# Effective electron mass across crystals that contain silicon: progress toward a match

Our aim was to identify, among 9 crystals that contain silicon, a crystal with an effective electron mass of 0.316 mₑ to within 0.020 mₑ. Each candidate's effective electron mass was calculated in turn with GLLB-SC in GPAW. All calculations start from structures that had previously been relaxed with r2SCAN. The table below lists the band gap of the candidates, taken from calculations carried out earlier.

```
candidate         band gap (eV)
SiGe5N8 (R-3m)            3.911
Si5Ge7N16 (P1)            5.150
SiGeO4 (C2)               7.673
Cd2SiGeAs4 (I-4)          0.558
Si3Ge3N8 (C2)             4.760
Si2GeO6 (C2)              8.213
SiSe2 (P6_222)            2.043
Si5SnC6 (C2)              2.553
SiO2 (Fd-3m)             10.153
```

Earlier results for crystals that contain silicon show that those with a larger band gap mostly also have a larger effective electron mass, and this was used to guide the choice of candidates.

1. A first calculation, for SiGeO4, yielded an effective electron mass of 0.703 mₑ.
2. That was higher than wanted, so the search continued with SiSe2, which has a smaller band gap at 2.043 eV. Its result was 0.207 mₑ.
3. A straight line through the last two results puts the target at a band gap of about 3.280 eV. Of the remaining candidates, SiGe5N8 comes nearest with 3.911 eV, and it gave 0.327 mₑ.

This is the crystal that was sought, so the search ended here after three runs.